## The volume per atom of Zr4Co7Ge6 (Im-3m) as a function of the strain along [001] under uniaxial stress

For Zr4Co7Ge6 (Im-3m), we look for the strain along [001] under uniaxial stress that brings the volume per atom to 14.63 Å³, allowing a tolerance of 0.01 Å³. Each run is a MACE-MPA-0 calculation in MACE. The settings open to us are limited to -0.5, 0, +0.5 and +1 %, so only these can be considered.

Our starting point is 0 %. There the result is 14.60 Å³. The result is too low. Physics helps with the next choice here: stretching a crystal usually gives it more volume. Following this, we move to +1 %, which gives 14.66 Å³. A linear estimate from the last two runs points to about +0.50 %. The nearest setting we can use is +0.5 %, and it gives 14.63 Å³. With this, the target of 14.63 Å³ is met within the tolerance, and we stop.